Among 11 crystals that contain zinc, a crystal is sought whose effective electron mass equals 0.31 mₑ to within 0.03 mₑ. Candidates are calculated one after the other with r2SCAN in the unnamed code. The following table lists the band gap of the candidates, taken from earlier calculations.

| candidate | structure | band gap (eV) |
|---|---|---|
| Mg2ZnHgS4 | I-42m | 2.2 |
| CsZnF3 | cubic perovskite | 4.6 |
| CaZnO2 | P-4m2 | 1.7 |
| Mg2ZnCdO4 | Pm | 1.7 |
| Zn3Cd2Te3Se2 | Cm | 1.2 |
| ZrTiZn2O6 | C2/m | 2.6 |
| Ba3Nb2ZnO9 | P-3m1 | 3.4 |
| ZnCdGeS4 | Imma | 0.4 |
| BaZnSeO | Pm | 1.3 |
| MgZn7O8 | Amm2 | 1.4 |
| Zn4CdTeSe4 | Imm2 | 1.1 |

Within crystals that contain zinc, earlier results show a larger effective electron mass mostly accompanying a larger band gap, which guides the selection. Starting with Zn4CdTeSe4, the calculation gives an effective electron mass of 0.11 mₑ. The result lies below the target. Moving to a larger band gap, the next candidate is Mg2ZnCdO4, at 1.7 eV, and it gives 0.29 mₑ. This identifies the crystal sought, after two runs.